# Screening films that contain potassium for a desired work function

Among 13 films that contain potassium, one with a work function of 2.3 eV within 0.1 eV is sought. Candidates are calculated one after the other with PBE using Quantum ESPRESSO 7.5. Values of the mean nearest-neighbour distance, obtained in earlier calculations, are available for all candidates and are given below.

| candidate | crystal structure | film | mean nearest-neighbour distance (Å) |
|---|---|---|---|
| KLi2Bi(0001) | – | 8 Å, K at the surface | 2.986 |
| KBiO3(11-20) | R-3c | 9.1 Å | 2.202 |
| KMnS2(001) | C2/c | 9.7 Å | 2.447 |
| K2InTl(110) | F-43m | 8.7 Å | 3.411 |
| K5Ca2Bi3(100) | I4/mmm | 8.5 Å | 3.446 |
| K2Ba3Sr3(11-20) | R3m | 3.5 Å | 4.264 |
| K5AuSb2(10-10) | R-3m | 6.9 Å | 3.124 |
| KIn4(100) | I4/mmm | 7.4 Å | 3.173 |
| Cs2K(110) | – | 11 Å, Cs at the surface | 4.539 |
| KFe2As2(101) | I4/mmm | 7.2 Å | 2.525 |
| KBaAg2O4(001) | – | 9 Å, K at the surface | 2.191 |
| KMg2(110) | – | 11 Å, Mg at the surface | 3.710 |
| KPb2(110) | – | 11 Å, Pb at the surface | 3.274 |

Among films that contain potassium, a larger mean nearest-neighbour distance has generally been found to accompany a smaller work function in earlier results. The selection of candidates is guided accordingly. As the first candidate, K5Ca2Bi3(100) is calculated, yielding a work function of 2.5 eV. This value is too high, so a crystal with a larger mean nearest-neighbour distance is considered next: K2Ba3Sr3(11-20), whose mean nearest-neighbour distance is 4.264 Å. It gives 2.3 eV. With this result, the crystal sought has been found, the target of 2.3 eV having been met after two runs.